This page records a search for the biaxial strain in the (001) plane that brings the minimum direct gap of Hf2TiGeO8 (Cm) to 3.45 eV (tolerance 0.01 eV), using r2SCAN in GPAW. I have -0.5, 0, +0.5 and +1 % to choose from when setting up runs, and nothing in between.

I began with 0 % and got 3.48 eV.
That is too high, and one run does not show which way to go, so I tried -0.5 %. It gives 3.52 eV.
A straight line through the last two runs reaches the target at about +0.37 %. The nearest setting available is +0.5 %, which gives 3.45 eV.
That is within the tolerance, so the search ends here.